**Finding a crystal with a chosen longitudinal speed of sound among crystals of space group P4mm that contain germanium**

We have 8 crystals of space group P4mm that contain germanium. We want one with a longitudinal speed of sound of 6.8 km/s, give or take 0.1 km/s. Each candidate is calculated in turn with PBEsol in GPAW.

Previous calculations already give one property for each candidate. That property is the mean nearest-neighbour distance. The table shows it.

| candidate | mean nearest-neighbour distance (Å) |
|---|---|
| TaWSi2Ge2 | 2.663 |
| WMoSi2Ge2 | 2.623 |
| TiMoGe2 | 2.660 |
| TiWSi2Ge2 | 2.661 |
| NbWSi3Ge | 2.637 |
| TiTaGe2 | 2.649 |
| VWSi3Ge | 2.549 |
| TiWGe2 | 2.671 |

Earlier results for crystals of space group P4mm that contain germanium show a trend. Those with a larger mean nearest-neighbour distance mostly have a lower longitudinal speed of sound. We use this to guide the choice.

We start with VWSi3Ge. The result is 7.2 km/s. Above the target, so we move to a larger mean nearest-neighbour distance. WMoSi2Ge2 (2.623 Å) yields 6.8 km/s. That crystal meets the target of 6.8 km/s. The search ends after two runs.